## Searching crystals that contain magnesium for a wanted band gap

Which of 8 crystals that contain magnesium has a band gap of 1.8 eV, within 0.1 eV? To find out, we run LDA calculations in GPAW 26.7.0, one candidate per run. These calculations start from structures relaxed earlier with another method, namely PBEsol. Here is the mean atomic mass of each candidate, which is already known:

```
candidate	mean atomic mass (u)
Mg2GeSnN4 (Pc)	37
MgIn4HgS8 (F-43m)	67
MgAg2GeTe4 (Ama2)	103
Mg2Zn2CdTe5 (Pm)	93
Na2Mg2SbAs (Pmma)	49
MgGeN2 (Pna2_1)	31
Cs2Mg2I3BrCl2 (Pm)	85
MgTiO3 (R-3)	24
```

Here is what guides the choice: among crystals that contain magnesium, a higher mean atomic mass mostly goes with a smaller band gap, going by earlier results. Starting with MgAg2GeTe4, we get a band gap of 0.0 eV. The result lies below the target. The next candidate therefore has a lower mean atomic mass, namely Na2Mg2SbAs at 49 u, and gives 0.9 eV. Below the target. Next is MgGeN2, whose mean atomic mass is lower at 31 u, giving 2.8 eV. From a straight line through the last two results, we'd want a mean atomic mass around 40 u. That points to Mg2GeSnN4 (37 u), with a result of 1.9 eV. So this is the crystal we were looking for.